**Candidates among crystals of space group R3m for a specified maximum zone-centre phonon frequency without LO shift**

Using PBEsol in VASP, I calculate the maximum zone-centre phonon frequency without LO shift of one candidate at a time, looking among 11 crystals of space group R3m for a value of 641.68 cm⁻¹ within 10.00 cm⁻¹.

For each candidate, the bulk modulus is already known from earlier calculations:

| candidate | bulk modulus (GPa) |
|---|---|
| In5SbP4 | 59 |
| Ga2PN | 111 |
| AlGa2InSb4 | 49 |
| SrZrO2 | 76 |
| YGaN2 | 129 |
| Al2In3P5 | 74 |
| MgGeN2 | 139 |
| Si7Sn | 82 |
| AlGaIn3P5 | 73 |
| MgCdSe2 | 50 |
| Al2GaIn2Sb5 | 48 |

For crystals of space group R3m, earlier results show bulk modulus and maximum zone-centre phonon frequency without LO shift mostly rising together: a higher bulk modulus usually means a higher maximum zone-centre phonon frequency without LO shift. I pick candidates accordingly.

My first run is for MgGeN2. The maximum zone-centre phonon frequency without LO shift is 820.16 cm⁻¹. Above the target, so the next candidate should have a lower bulk modulus. Ga2PN, at 111 GPa, gives 561.33 cm⁻¹. Drawing a straight line through the last two points, I expect the target at a bulk modulus of roughly 120 GPa. I pick YGaN2 (129 GPa) and get 644.07 cm⁻¹. It matches the target of 641.68 cm⁻¹, and I stop after three runs.